We want to find, among 12 crystals that contain oxygen, one with a density of 7.01 g/cm³, give or take 0.20 g/cm³. Candidates are calculated one after another with MACE-MPA-0 in MACE. We already have the mean atomic mass for all the candidates. It is given in the table below.

| candidate | structure | mean atomic mass (u) |
|---|---|---|
| Sc4HfSi2GeO14 | Cm | 32.32 |
| Lu4ScAl2GaO12 | R3 | 53.03 |
| LiGaO2 | P6_3/mmc | 27.17 |
| Na6IClO2 | P4/mmm | 33.23 |
| Zr2GeO6 | C2 | 39.01 |
| ScZn3InO6 | R3m | 41.08 |
| Sc2BiClO4 | P4/mmm | 49.79 |
| NaLaTa2O6 | Fm-3m | 61.98 |
| SrHfAl2O6 | Imm2 | 41.61 |
| CaNiO2 | P4/mmm | 32.69 |
| LaGaO3 | I4/mcm | 51.33 |
| BaSrHf2O6 | I-42m | 67.79 |

For crystals that contain oxygen, previous results suggest that the density is usually higher when the mean atomic mass is higher. This steers the search.

A first calculation, for Zr2GeO6, yields a density of 3.02 g/cm³. This is below the target, so we move to a crystal with a higher mean atomic mass, namely NaLaTa2O6 (61.98 u), which gives 7.90 g/cm³. The linear estimate from the last two results is a mean atomic mass of about 57.79 u. The closest remaining candidate is Lu4ScAl2GaO12, at 53.03 u, which gives 7.54 g/cm³. From a straight line through the last two results, the mean atomic mass we want is about 39.85 u. The nearest remaining candidate is ScZn3InO6 (41.08 u), giving 5.28 g/cm³. The last two results, taken on a straight line, reach the target at a mean atomic mass of approximately 50.23 u. The candidate closest to this value is Sc2BiClO4 (49.79 u), for which the result is 4.58 g/cm³. With Sc2BiClO4, the result moves further from the target rather than closer, so the mean atomic mass alone cannot guide the search. We keep going. Since the value is too low, a crystal with a higher mean atomic mass comes next. That is LaGaO3, at 51.33 u, and it yields 7.05 g/cm³. That makes this the crystal we were after, and the search is complete.